At which biaxial strain in the (0001) plane does the strain normal to the plane of CoRh (P3m1) reach 1.674 %, within 0.200 %? This is answered here by calculations with MACE-MPA-0 in MACE. For reference, the available settings are -2.4, -1.2, +1.2 and +2.4 %, and no others.

At +1.2 %, the first calculation yields −0.821 %. A value that is too low calls for a change of setting, and a crystal that is stretched in a plane usually gets thinner across it. The next choice is −1.2 %, with a result of 0.821 %. From the last two runs, a linear estimate gives roughly −2.4 %. The next run is at −2.4 %, the nearest available setting, with a result of 1.647 %. With this, the target of 1.674 % is reached within the tolerance, and no further runs are needed.